Using PBE+D3(BJ) in VASP, I searched for the strain along [001] under uniaxial stress at which AlAs (zinc blende) has a band gap of 1.37 eV, within 0.01 eV. As for the grid, it covers 0, +1.5, +3 and +4.5 % and nothing in between, since no other settings could be run.

At 0 %, the first calculation comes out at 1.44 eV.
With the first run at the end of the range already too high, the search could only move one way. Running +1.5 % gave 1.39 eV.
Since the change was in the right direction but too small, +3 % comes next, with 1.33 eV.
Since +1.5 % and +3 % are adjacent settings and their results straddle 1.37 eV without either landing within tolerance, there is nothing more to try. The nearest is +1.5 %, giving 1.39 eV. Drawing a straight line between the two gives about +2.0 %.